Out of 10 films with (010) faces, we look for a crystal whose electron affinity comes to 4.095 eV, allowing 0.100 eV. Its electron affinity is computed candidate by candidate with AM05 in SIESTA 5.4.2. The structures used here were not relaxed with the same method but had been relaxed beforehand with r2SCAN. The table below lists, for each candidate, the band gap obtained in earlier calculations.

```
candidate       crystal structure              film  band gap (eV)
Ta2O5(010)                   Pmmn            13.0 Å          0.881
Pb3TeSe2(010)                C2/c            19.8 Å          0.408
Si2Ge3Sn(010)                Imm2  12.1 Å, H-capped          0.704
Y2Si2O7(010)               P2_1/c             5.4 Å          3.885
Ge2Sb2Te5(010)                 Cm             6.0 Å          0.703
Al4GaSb5(010)                Imm2            10.9 Å          0.599
LiBO2(010)                 P2_1/c             6.6 Å          5.724
ZnSiAsP(010)                   Cc             3.9 Å          1.298
OsP2(010)                    Pnnm            11.8 Å          0.541
ZrTiO4(010)                P2_1/m             3.8 Å          4.027
```

In earlier results for films with (010) faces, a larger band gap has mostly been accompanied by a smaller electron affinity. We use this trend to decide which of the candidates to examine. The first candidate is OsP2(010), and its electron affinity comes out as 4.690 eV. Since the value lies above the target, we turn to a crystal with a larger band gap, namely ZnSiAsP(010) with 1.298 eV, and obtain 4.170 eV. Because this result meets the target of 4.095 eV within the tolerance, this crystal is the one the search was after.